### Target volume per atom of ZrHfO4 (R-3m) and the corresponding pressure

The question is at which pressure the volume per atom of ZrHfO4 (R-3m) comes to 10.63 Å³, within 0.01 Å³. It was answered by calculations with SCAN using VASP. Results can be obtained at 0, 1.5, 3, 4.5 and 6 GPa, and at no other settings.

The search was begun at 1.5 GPa, where 10.68 Å³ was obtained.

The result up to this point was too high. This, together with the fact that pressure lowers the volume per atom, led to 3 GPa being calculated next, and 10.62 Å³ was obtained. This lies within the tolerance, and the search was ended after two runs.